At which biaxial strain in the (001) plane does the density of Sr2HfRuO6 (P4/mmm) come to 7.11 g/cm³, within 0.02 g/cm³? This is determined here with MACE-MPA-0 calculations carried out in MACE. It should be kept in mind that the runs are restricted to the settings -3.6, -2.4, -1.2 and 0 %.

The search begins at 0 %, where the result is 6.79 g/cm³.

So far the value is too low. Since stretching a crystal usually lowers its density, the next setting should lie on the side that corrects this, and −2.4 % was chosen. It gave 7.01 g/cm³.

The last two runs define a straight line that crosses the target at about −3.5 %. Of the available settings, −3.6 % is closest, and it yields 7.12 g/cm³.

With this result the target of 7.11 g/cm³ is met within the tolerance, and the search ends.

All runs described in this section appear in the following table, listed in the sequence in which they were made.

| strain (%) | density (g/cm³) |
|---|---|
| 0 | 6.79 |
| −2.4 | 7.01 |
| −3.6 | 7.12 |